Calculations with WC in SIESTA were made one candidate at a time to find which of 8 crystals that contain fluorine had a density of 9.43 g/cm³, with a tolerance of 0.20 g/cm³. The table below lists the mean atomic mass of the candidates, which was known before the search began.

| candidate | structure | mean atomic mass (u) |
|---|---|---|
| KZnF3 | cubic perovskite | 32 |
| AlF3 | ReO3 type | 21 |
| SnNF | half-Heusler | 51 |
| BiF3 | Fm-3m | 66 |
| Li2ZnCdF6 | R3 | 31 |
| KCaCO3F | P-6m2 | 23 |
| K2MgZnF6 | Fm-3m | 28 |
| ZnSnF6 | R-3 | 37 |

Previous results had indicated that, among crystals that contain fluorine, a higher mean atomic mass usually meant a higher density, and candidates were chosen with this in view.

For KCaCO3F, the first candidate, the density was 2.65 g/cm³. The value lay below the target. The next candidate therefore had a higher mean atomic mass: BiF3, with 66 u, which gave 9.47 g/cm³. The crystal examined last was accordingly the one being looked for.